We calculate the ionisation energy of 11 films that contain tantalum one after another, with PBE in CP2K 2026.2, until one lands within 0.080 eV of 6.992 eV. The crystal structures come from an earlier relaxation with PBEsol. Earlier calculations supply the band gaps listed here for all candidates.

| candidate | crystal structure | film | band gap (eV) |
|---|---|---|---|
| SrTaNO2(010) | Pmc2_1 | 11.5 Å | 1.902 |
| LuTaO4(010) | P2/c | 10.8 Å | 4.161 |
| LaTaSi2O8(100) | I-4m2 | 6.9 Å | 3.188 |
| Na2TaNbO6(11-20) | R-3 | 11.0 Å | 2.808 |
| TaInSe2S2(001) | P2_1/c | 6.3 Å | 0.844 |
| TaAlO4(100) | C2/m | 5.8 Å | 4.430 |
| LaTaO4(001) | P2_1/c | 11.5 Å | 3.942 |
| TaNO(001) | C2/m | 6.4 Å | 1.996 |
| TaCrO4(110) | I4_1md | 7.0 Å | 1.043 |
| Ta2O5(010) | Pmmn | 19.5 Å | 0.976 |
| Sc2TaNbO8(001) | Immm | 6.8 Å | 3.131 |

The choice follows a trend seen in earlier results for films that contain tantalum. Those with a larger band gap mostly have a higher ionisation energy.

For SrTaNO2(010), the first candidate, the calculation gives 5.547 eV. The value is too low. Next comes LuTaO4(010), with a larger band gap of 4.161 eV, and it gives 7.730 eV. The last two results, joined by a straight line, call for a band gap near 3.397 eV. Among the candidates left, LaTaSi2O8(100) at 3.188 eV comes nearest and gives 7.317 eV. The linear estimate from the last two results is a band gap of about 2.422 eV. The nearest remaining candidate is Na2TaNbO6(11-20), at 2.808 eV, which gives 6.557 eV. A linear estimate points to a band gap of roughly 3.026 eV. The closest remaining candidate is Sc2TaNbO8(001), with 3.131 eV. It yields 7.010 eV. The value falls within the tolerance, which makes this the crystal the search looks for.